For C (diamond), the share of C replaced by Ge is sought at which the maximum zone-centre vibration frequency equals 1279 cm⁻¹ to within 50 cm⁻¹. The runs were made in the unnamed plane-wave code with PBE. The choice of setting is confined to 0, 25, 62.5, 87.5 and 100 %, as runs cannot be performed anywhere else.

A first run was made at 100 %, giving 272 cm⁻¹. Since the first run, at an extreme setting, gave a value that was too low, the settings on one side only are left. The next run is made with 62.5 %, giving 582 cm⁻¹. The next run was made further along, at 25 %, because the last step had not gone far enough. It gave 1012 cm⁻¹. A straight line through the last two runs reaches the target at about 2 %. The nearest available setting, 0 %, was run next and gave 1290 cm⁻¹. The tolerance is met, so the search is ended here.